Goal: a Debye temperature of 438.7 K, within 10.0 K, among 9 crystals of space group P-4m2 that contain phosphorus. Candidates are calculated singly with r2SCAN in GPAW.

Known values of the mean atomic mass for the candidates are listed here.

```
candidate	mean atomic mass (u)
B2AsP	32
Al4As3P	45
Ga2AsP	61
In2SbP	96
GaInP2	62
AlInP2	51
Li2Zn2SbP	50
GaBP2	36
Ga2SbP	73
```

The choice of candidate rests on a trend from earlier results for crystals of space group P-4m2 that contain phosphorus. Those with a higher mean atomic mass mostly show a lower Debye temperature.

1. We start with In2SbP and obtain 240.2 K.
2. The value falls short of the target. A crystal with a lower mean atomic mass is next, Ga2SbP with 73 u, and it gives 335.3 K.
3. A straight line through the last two results puts the target at a mean atomic mass of about 48 u. Of the remaining candidates, Li2Zn2SbP comes nearest, at 50 u, and gives 372.7 K.
4. Too low, so we move to a lower mean atomic mass. For Al4As3P, with 45 u, the result is 434.9 K.

Its value matches the target of 438.7 K within the tolerance, so this is the crystal we were looking for.